This search aims to identify, among 12 crystals that contain selenium, one whose effective hole mass equals 0.616 mₑ within 0.020 mₑ. The effective hole mass of each candidate is computed individually with revTPSS in VASP. Structural relaxation had been performed separately, with PBEsol, before the values reported here were computed.

The following table gives, for each candidate, the minimum direct gap taken from earlier calculations.

| candidate | structure | minimum direct gap (eV) |
|---|---|---|
| LiYSe2 | R-3m | 2.73 |
| Zn2SeS | Cm | 1.88 |
| Zn2Pb3Se2S3 | R3m | 1.11 |
| Mg3HgTe3Se | R3m | 1.02 |
| Mg3Zn2Se2S3 | R3m | 2.27 |
| MgPb2SeS2 | P3m1 | 1.62 |
| ZnCd3SeS3 | R3m | 1.27 |
| Cd5Se2S3 | R3m | 0.90 |
| Zn2Cd3Se2S3 | R3m | 1.32 |
| LaInTeSe | R3m | 1.41 |
| MgZn2SeS2 | P3m1 | 2.01 |
| Pb5Te2Se2S | R3m | 0.45 |

For crystals that contain selenium, the effective hole mass is mostly larger where the minimum direct gap is larger, according to earlier results. This relation informs the selection.

Beginning with Zn2Cd3Se2S3, the calculation yields an effective hole mass of 0.289 mₑ. The result lies below the target. Moving to a larger minimum direct gap, the next candidate is Mg3Zn2Se2S3 (2.27 eV), which gives 0.450 mₑ. As the value is too low, a candidate with a larger minimum direct gap is selected, namely LiYSe2, with 2.73 eV. Its result is 0.609 mₑ. This lies within the tolerance, and the crystal is accordingly the one being looked for.